The task is to find the biaxial strain in its plane at which Bi2S3 (single layer) has an ionisation energy of 5.941 eV, to within 0.003 eV. The ionisation energy is calculated with PBEsol in the unnamed code. We are restricted to runs at -2, -1, 0, +1 and +2 %.

At +1 %, the first calculation gives 5.935 eV. Since the result is too low and one point alone does not give a direction, a second run follows at 0 %. The result is 5.905 eV.

The direction was wrong, so we go to the other side and run at +2 %. The result is 5.952 eV. The closest result is the one for +1 %, at 5.935 eV, but it is still outside the tolerance. The target of 5.941 eV lies between the results for the neighbouring settings +1 % and +2 %, and a straight line between those two results reaches it at about +1.4 %.

For reference, all runs from this solution are collected here in the order they were carried out.

| strain (%) | ionisation energy (eV) |
|---|---|
| 1 | 5.935 |
| 0 | 5.905 |
| 2 | 5.952 |